Calculations with PET-OMat-S in UPET 0.3.1 were used to find the biaxial strain in the (001) plane that brings the mean nearest-neighbour distance of FeCo2SnC (P4/mmm) to 2.0679 Å within 0.0005 Å. Calculations are available only at -0.75, 0, +0.75 and +1.5 %.

A first run was made at 0 %. It gives 2.0745 Å. The value obtained so far is too high, and stretching a crystal usually moves its atoms apart. The search therefore moved to −0.75 %, where the result is 2.0678 Å. The result at −0.75 %, 2.0678 Å, lies within the tolerance, so the search ends after two runs.